## Mean nearest-neighbour distance of MgGeN2 (Pna2_1) as a function of share of Ge replaced by Si

For MgGeN2 (Pna2_1), the mean nearest-neighbour distance should be 1.9139 Å, within 0.0040 Å. Which share of Ge replaced by Si gives this? PBEsol calculations in VASP 6.6.1 are used to find out. The choice of setting is limited to 0, 25, 50, 75 and 100 %.

At 50 %, the first run gives 1.8432 Å.

Too low, and one run gives no direction. A second run follows at 100 %. It gives 1.8269 Å.

The last step went the wrong way. The next run is at 25 %, on the other side. It gives 1.8773 Å.

The direction was right, but the step was too short. So we go on to 0 %. The result is 1.9128 Å.

This is within the tolerance. The search ends.